The electron affinity of SiC (wurtzite) should reach 2.085 eV within 0.020 eV. The thickness of a hydrogen-capped film with (10-10) faces is varied to find the point. Method: WC, program: GPAW. Relaxation of the structures preceded these runs and used r2SCAN. Calculations can be done for 8, 10.7, 13.3 and 16 Å and for no other settings.

At 16 Å, the first calculation gives 2.485 eV. An extreme setting was used for the first run. The value it gave was too high. The search can only move one way from there. 13.3 Å came next. It gave 2.411 eV. The last step went the right way but not far enough. The next run is at 8 Å. It gives 2.090 eV. The value is within the tolerance. The target was 2.085 eV. Runs made: three runs.